**Finding the biaxial strain in the (001) plane that gives Ti2BrN2Cl (Pmm2) a set mean nearest-neighbour distance**

Task: find the biaxial strain in the (001) plane at which the mean nearest-neighbour distance of Ti2BrN2Cl (Pmm2) reaches 2.186 Å within 0.002 Å, using MACE-MPA-0+D3(BJ) calculations in MACE 0.3.16. Runs are possible only at -1.5, -0.75, 0, +0.75 and +1.5 %.

The run at +0.75 % comes out at 2.180 Å. Stretching a crystal usually moves its atoms apart. With the value too low, the search moves to +1.5 %, which gives 2.185 Å. The target of 2.186 Å is met within the tolerance, and the search stops here.